We look for the pressure that gives Ga2B4AsN5 (P3m1) a lattice parameter c of 21.8735 Å, within 0.0400 Å, using PBE+D3(BJ) calculations in VASP 6.6.1. The available runs cover 0, 0.5, 1 and 1.5 GPa and nothing in between.

Starting from 0 GPa, the calculation gives 22.3894 Å. The value so far is too high. Since pressure usually shortens the lattice parameters, the next setting to try is 1 GPa, which gives 21.9459 Å. That step went the right way but not far enough, so the next run goes further, to 1.5 GPa. It gives 21.7678 Å. None of the settings works. The target of 21.8735 Å lies between the values from 1 GPa and 1.5 GPa, adjacent settings that both fall outside the tolerance. Of these, 1 GPa is closer, with 21.9459 Å. Interpolating linearly, the target corresponds to about 1.20 GPa.

Here are all the runs from this search, in the order they were carried out.

```
pressure (GPa)    c (Å)
0               22.3894
1               21.9459
1.5             21.7678
```